The biaxial strain in the (001) plane is sought at which SiO2 (P1) has a density of 1.970 g/cm³, to within 0.004 g/cm³. The density is calculated with PBEsol using VASP. Calculations are available only at the following settings: -2, -1, 0, +1 and +2 %.

The search starts at 0 %, with a result of 1.927 g/cm³. It is known that stretching a crystal usually lowers its density. As the value was too low, the search moved to -2 %, and the result was 1.971 g/cm³. This lies within the tolerance of the target value, and the search ends here.